The search covers 13 films that contain indium, with the goal of an ionisation energy of 5.4 eV within 0.1 eV. One candidate at a time is calculated with r2SCAN, run in VASP. The geometries of the crystals come from an earlier relaxation with PBEsol.

The table below gives the band gap of each candidate, taken from earlier calculations.

| candidate | crystal structure | film | band gap (eV) |
|---|---|---|---|
| Al2In3P5(100) | I-4m2 | 6.1 Å | 0.6 |
| In3SbAsP(010) | Imm2 | 8.7 Å | 1.0 |
| GaInAsN(11-20) | – | 7 Å, As at the surface | 0.2 |
| In2SbN(11-20) | R3m | 3.9 Å | 1.2 |
| InBr(010) | Cmcm | 18.1 Å | 1.2 |
| AlGaInSb3(010) | Cm | 6.6 Å | 0.2 |
| AlGa2In2P5(11-20) | R3m | 4.0 Å | 2.2 |
| Sc2InN3(10-10) | P-3m1 | 11.2 Å | 0.4 |
| In2SbAs(010) | Cm | 13.4 Å | 0.9 |
| NbInO4(001) | P2/c | 10.3 Å | 3.2 |
| In2O3(001) | C2/c | 7.9 Å | 1.9 |
| Ga4InSbAs4(11-20) | R3m | 4.1 Å | 1.7 |
| Ga2In2SbAs3(11-20) | R3m | 6.4 Å | 0.5 |

Previous work on films that contain indium indicates that a larger band gap usually accompanies a higher ionisation energy. This relation helps decide which candidate to try next.

Starting with GaInAsN(11-20), we obtain 4.7 eV. The value is below the target. The next candidate therefore has a larger band gap: In2SbAs(010), at 0.9 eV, gives 4.9 eV. As the result falls short of the target, we turn to a crystal with a larger band gap, namely In2SbN(11-20) (1.2 eV), which yields 5.2 eV. Since the last result is too low, Ga4InSbAs4(11-20) is chosen next for its larger band gap of 1.7 eV. The calculation gives 5.3 eV. That value is close enough to the target of 5.4 eV, so this crystal is the one sought.